Bulk modulus across crystals of space group I-4: finding a match to the target

Out of 10 crystals of space group I-4, which one has a bulk modulus of 67 GPa within 2 GPa? Candidates are calculated one at a time with SevenNet-l3i5 in SevenNet to answer this.

Here are the values of volume per atom for the candidates, all from earlier calculations:

| candidate | volume per atom (Å³) |
|---|---|
| ScSbO4 | 27.19 |
| W2SiGeO8 | 10.26 |
| Sc2CdO4 | 17.54 |
| Cu2HgSnSe4 | 25.51 |
| Mg4ScNbO8 | 13.89 |
| AlTlCdTe4 | 35.71 |
| ZnIn2S4 | 25.01 |
| Mg4NbInO8 | 14.17 |
| MgZnHg2Te4 | 34.41 |
| CdHg4Te4Se | 35.63 |

Among crystals of space group I-4, earlier results indicate that a larger volume per atom usually goes with a lower bulk modulus. That trend is used to guide the search.

For the first candidate, ZnIn2S4, the calculated bulk modulus is 33 GPa.

The result is too low, so a crystal whose volume per atom is smaller comes next. That is Sc2CdO4 (17.54 Å³), which gives 68 GPa.

The calculation for Sc2CdO4 gives 68 GPa, which satisfies the target, and the search ends after two runs.